### SnSe2 (CdI2 type): control of the volume per atom by variation of the strain along [1-100] under uniaxial stress

The question addressed here is which strain along [1-100] under uniaxial stress yields a volume per atom of 25.56 Å³ for SnSe2 (CdI2 type), within 0.01 Å³. It is answered by PBE+D3(BJ) calculations in GPAW. The set of settings for which runs are possible is limited to 0, +0.5, +1 and +1.5 %.

At 0 %, a value of 25.47 Å³ is obtained. Because stretching a crystal usually gives it more volume, and the current value is too low, the search was moved to +0.5 %. There, 25.52 Å³ was obtained. The straight line through the two latest values crosses the target at roughly +0.90 %. Accordingly, +1 % is chosen as the nearest available setting, and 25.56 Å³ is obtained. The result therefore agrees with the target of 25.56 Å³ within the tolerance, so no further runs were made. In total, three runs were required.

The runs are summarized below in chronological order.

| strain (%) | volume per atom (Å³) |
|---|---|
| 0 | 25.47 |
| 0.5 | 25.52 |
| 1 | 25.56 |